Among 12 films that contain zinc, we looked for a surface energy of 0.850 J/m², within 0.030 J/m². The surface energy was computed with SevenNet-0 in SevenNet for one candidate at a time. We list below the mean nearest-neighbour distance of each candidate. The values come from earlier calculations.

```
candidate        crystal structure    film  mean nearest-neighbour distance (Å)
Ba3ZnP2S(110)               P4/mmm   9.9 Å                                2.763
ZnCd2Te3(100)                 Imm2   8.9 Å                                2.702
ZnSiP2(110)                  I-42d  17.2 Å                                2.275
Zn3HgS4(010)                    Cm   5.8 Å                                2.327
ZnSb2O6(001)              P4_2/mnm   4.7 Å                                1.916
Zn3GeO4(11-20)                 R3m   6.8 Å                                1.918
ZnGeP2(110)                  I-42d   5.8 Å                                2.329
ZnO(110)               zinc blende   8.2 Å                                1.946
MgZnO2(110)                 P4/mmm   6.4 Å                                2.134
ScZnInO4(11-20)                R3m   6.8 Å                                1.999
Zn3Hg2Se5(100)                Imm2   4.1 Å                                2.456
MgZnF4(100)                   Cmmm  13.4 Å                                2.002
```

For films that contain zinc, earlier results show that the surface energy is mostly lower where the mean nearest-neighbour distance is larger. The search made use of this.

We began with ZnGeP2(110), which gives 0.609 J/m².

To raise the result, we chose MgZnO2(110), whose mean nearest-neighbour distance is smaller (2.134 Å). This gives 0.738 J/m².

A linear estimate places the target near a mean nearest-neighbour distance of 1.965 Å. The closest remaining candidate is ZnO(110), with 1.946 Å, which gives 0.871 J/m².

The result is within the tolerance, so the search ends with this crystal after three runs.